The task is to find the pressure at which Mo5SiB2 (I4/mcm) has a lattice parameter c of 10.83 Å, to within 0.01 Å. The lattice parameter c is calculated with PBEsol in GPAW 26.7.0. Runs are possible at 0, 5, 10, 15 and 20 GPa and at no other setting.

A first run is made at 0 GPa, and it gives 11.02 Å. The value so far is too high. Since pressure usually shortens the lattice parameters, the next setting to try is 10 GPa, which gives 10.89 Å. The linear estimate from the last two runs is about 14.6 GPa. The closest setting we can use is 15 GPa, and there the result is 10.83 Å. This meets the target of 10.83 Å within the tolerance, and the search ends.